Search among crystals that contain iron for a given net spin moment per atom outside the frozen 4f shells

Sought: which of 13 crystals that contain iron has a net spin moment per atom outside the frozen 4f shells of 0.85 μB, within 0.05 μB. The net spin moment per atom outside the frozen 4f shells is calculated with PBE in VASP, one candidate at a time. Known volume per atom of the candidates, from previous calculations:

| candidate | structure | volume per atom (Å³) |
|---|---|---|
| PrFe4Bi12 | Immm | 26.6 |
| SmV2Fe10 | Immm | 13.0 |
| HoV4FeSn7 | Imm2 | 19.7 |
| PrFe4As2 | P4_2/mnm | 15.6 |
| ErGa6Fe6 | Immm | 14.2 |
| Dy4FeNi2Si12 | Pmm2 | 17.0 |
| DyZn2Fe4Si4 | I-42m | 14.8 |
| PrFe5Sn | Pnma | 15.9 |
| ErFe4C4 | P4_2/nmc | 9.0 |
| Tb3Fe2Si7 | Cmmm | 16.9 |
| Sm4Fe5Ni3 | P6_3/mmc | 16.4 |
| Sm5Ho3Fe2Au2 | F-43m | 24.8 |
| Tm3FeSi3 | C2/m | 18.9 |

Earlier results for crystals that contain iron show that those with a larger volume per atom mostly have a smaller net spin moment per atom outside the frozen 4f shells. This was used to guide the choice.

For PrFe5Sn, taken first, the net spin moment per atom outside the frozen 4f shells is 1.54 μB.

To bring the result down, HoV4FeSn7 is calculated next, with a larger volume per atom of 19.7 Å³. It gives 0.00 μB.

The last two results, joined by a straight line, point to a volume per atom of about 17.6 Å³. Nearest among those left is Dy4FeNi2Si12 (17.0 Å³), which gives 0.06 μB.

The result is too low, so a crystal with a smaller volume per atom is taken next: Sm4Fe5Ni3, with 16.4 Å³. It gives 0.82 μB.

The target of 0.85 μB is met by this crystal. The search is complete after four runs.